A search among crystals that contain indium for a given transverse speed of sound

The search covers 10 crystals that contain indium, with a transverse speed of sound of 1.98 km/s, within 0.08 km/s, as the aim. One candidate at a time is calculated with PBEsol in Quantum ESPRESSO 7.5. For all candidates, the mean atomic mass is known in advance:

| candidate | mean atomic mass (u) |
|---|---|
| AlGaInP3 (P3m1) | 51 |
| Sc2AlInN4 (Cmmm) | 36 |
| LiIn2Ru (Heusler) | 84 |
| InSb (wurtzite) | 118 |
| ScInCu2O4 (R-3m) | 44 |
| AlGa2InO6 (R3) | 38 |
| LiIn2Pd (Heusler) | 86 |
| ScAlIn2N4 (Pm) | 45 |
| Y2InN3 (Immm) | 56 |
| Na3ScIn2S6 (C2/m) | 45 |

Earlier results for crystals that contain indium show that those with a higher mean atomic mass mostly have a lower transverse speed of sound. The choice of candidate follows this rule.

First, ScInCu2O4 is calculated, giving 2.73 km/s. Since the result lies above the target, the next candidate should have a higher mean atomic mass. The choice is Y2InN3 (56 u), giving 3.81 km/s. Against expectation from the mean atomic mass, the result for Y2InN3 lies further from the target. Further candidates follow. Since the result is too high, InSb is taken next, with its higher mean atomic mass of 118 u. It gives 1.87 km/s. Since the result is too low, LiIn2Pd is taken next, with its lower mean atomic mass of 86 u. It gives 1.98 km/s. This crystal is therefore the one sought, found after four runs.